Which of these 13 crystals of three elements has a Debye temperature of 281.84 K, to within 10.00 K? We find out by calculating candidates one after another with PET-OMAD-S in UPET 0.3.1. Earlier calculations give the following mean nearest-neighbour distance for each candidate.

| candidate | mean nearest-neighbour distance (Å) |
|---|---|
| LiMgSn (P6_3/mmc) | 2.9230 |
| TiTa2W3 (P2/m) | 2.7399 |
| LaCdGe (P6_3mc) | 2.8151 |
| Al6Cu3Ir (P3m1) | 2.4599 |
| CdSnO3 (R-3) | 2.0921 |
| TiCoSb (half-Heusler) | 2.5193 |
| WMoO6 (P4/nmm) | 1.8160 |
| TiTaAg2 (P-6m2) | 2.8014 |
| ZrNb7N8 (Cmmm) | 2.1728 |
| YVS4 (I4_1/amd) | 2.2359 |
| LiYSe2 (R-3m) | 2.8023 |
| HfTiSi4 (Amm2) | 2.5231 |
| Zn3GaN4 (P-43m) | 1.9405 |

For crystals of three elements, earlier results point to a trend: as the mean nearest-neighbour distance goes up, the Debye temperature mostly goes down. So a larger mean nearest-neighbour distance suggests a lower Debye temperature, and we pick accordingly.

Our first run is on TiCoSb, which gives 399.23 K. Above target, so on to LiYSe2, where the mean nearest-neighbour distance is larger (2.8023 Å). It gives 281.39 K. So this is the one, and the search ends here.